The aim is to find the biaxial strain in the (0001) plane at which ZnS (P6_3mc) has a band gap of 2.072 eV, to within 0.004 eV. Each run uses PBE in VASP. The accessible settings are limited to -1.6, -0.8, 0, +0.8 and +1.6 %.

At 0 %, the starting point, the result is 2.045 eV. The value is below the target, but the direction of change is not yet known. At +1.6 %, a second run gives 1.914 eV.

As the previous step went in the wrong direction, the next run is made on the other side, at -0.8 %. It gives 2.064 eV. The value moved toward the target without reaching it, so the search continues to -1.6 %. There the result is 2.073 eV. This meets the tolerance. The search is complete.